The task is to find the biaxial strain in the (110) plane that brings the Fermi velocity of TiRu (CsCl type) to 6.29 ×10⁵ m/s, within 0.02 ×10⁵ m/s, using PBE in CP2K. Here the choice is fixed in advance: a run is possible at -1.6, -0.8, 0, +0.8 and +1.6 % and at no other setting.

We start at -0.8 % and get 6.44 ×10⁵ m/s. Since the value is above the target and one run doesn't show the direction, we add a second run at 0 %, which gives 6.37 ×10⁵ m/s.

A straight line through the last two runs hits the target at about +0.91 %. The nearest available setting is +0.8 %, and there we get 6.28 ×10⁵ m/s. Here the result is inside the tolerance, and the search is done after three runs.